This memo describes a search among 14 crystals of space group I4/mmm for a crystal whose maximum zone-centre phonon frequency without LO shift is 238 cm⁻¹, within 20 cm⁻¹. Each candidate is calculated in turn with PET-OMat-S in UPET. The following table gives the volume per atom of the candidates, based on earlier calculations.

| candidate | volume per atom (Å³) |
|---|---|
| Hf2Cr3N5 | 10.280 |
| Mg2FeNi4RhC2 | 11.398 |
| Zn2AlCo3 | 11.799 |
| CoNi4Si10 | 13.154 |
| CdGe4S5 | 20.303 |
| Mn2Co3Pt2 | 12.219 |
| VPt8 | 15.257 |
| Ni3Ru2Si10 | 14.092 |
| Mg2MnNi4RhC2 | 11.502 |
| Mn2CoNi12Pd | 11.363 |
| KAg2BN2 | 15.504 |
| YZn4Al8 | 17.107 |
| Ti5C2N3 | 9.832 |
| SrMnPb2 | 30.911 |

Since earlier results for crystals of space group I4/mmm mostly pair a larger volume per atom with a lower maximum zone-centre phonon frequency without LO shift, the volume per atom of each candidate serves as a guide to its maximum zone-centre phonon frequency without LO shift.

Starting with CoNi4Si10, the calculated maximum zone-centre phonon frequency without LO shift is 394 cm⁻¹. Since the value is too high, the next choice is KAg2BN2, with a larger volume per atom of 15.504 Å³. The result is 1619 cm⁻¹. With KAg2BN2, the value moved away from the target despite the rule of thumb, so the volume per atom is not the whole story. The search carries on from here. Since the value is too high, the next choice is SrMnPb2, with a larger volume per atom of 30.911 Å³. The result is 170 cm⁻¹. The result is below the target. We therefore move to a crystal with a smaller volume per atom, namely CdGe4S5 (20.303 Å³), which gives 227 cm⁻¹. This crystal meets the requirement, and the search ends here.